### Linear thermal expansion coefficient at 300 K across crystals that contain magnesium: locating a target value

The candidates are 10 crystals that contain magnesium, and the target is a linear thermal expansion coefficient at 300 K of 15.3 ×10⁻⁶/K, within 0.5 ×10⁻⁶/K. Calculations with PBEsol in VASP 6.6.1 treat them one at a time. Values of the formation energy, known from earlier calculations, are given for each candidate in the table below.

| candidate | structure | formation energy (eV/atom) |
|---|---|---|
| Ca3MgGe2 | Pn-3m | -0.497 |
| MgCd2Te2S | I-4m2 | -0.577 |
| Mg3Bi2 | P-3m1 | -0.237 |
| MgGeO3 | R-3 | -2.269 |
| MgZnCu2 | Heusler | -0.092 |
| Mg4H3F5 | Imm2 | -2.290 |
| Mg4Ag4Bi3Sb | P-43m | -0.174 |
| CaMg2C3N6 | C2/m | -0.772 |
| MgZnBeTe3 | P3m1 | -0.466 |
| Mg8Ge3Sn | Pm-3m | -0.257 |

Within crystals that contain magnesium, those with a higher formation energy have mostly shown a larger linear thermal expansion coefficient at 300 K in earlier results, and the selection follows this rule. CaMg2C3N6 comes first and gives 10.7 ×10⁻⁶/K. This is too low, so a crystal with a higher formation energy is next: MgZnCu2, with -0.092 eV/atom. It gives 21.4 ×10⁻⁶/K. A linear estimate from the last two results places the target near a formation energy of -0.480 eV/atom. The closest remaining candidate is MgZnBeTe3 (-0.466 eV/atom), which yields 6.5 ×10⁻⁶/K. From a linear estimate, the target should correspond to a formation energy of about -0.245 eV/atom. Next is Mg3Bi2, whose formation energy of -0.237 eV/atom is nearest to that, giving 18.6 ×10⁻⁶/K. The last two results, taken along a straight line, suggest a formation energy of roughly -0.299 eV/atom. Among the candidates left, Mg8Ge3Sn with -0.257 eV/atom is the closest match and gives 15.6 ×10⁻⁶/K. The target of 15.3 ×10⁻⁶/K is met by Mg8Ge3Sn, at 15.6 ×10⁻⁶/K, after five runs.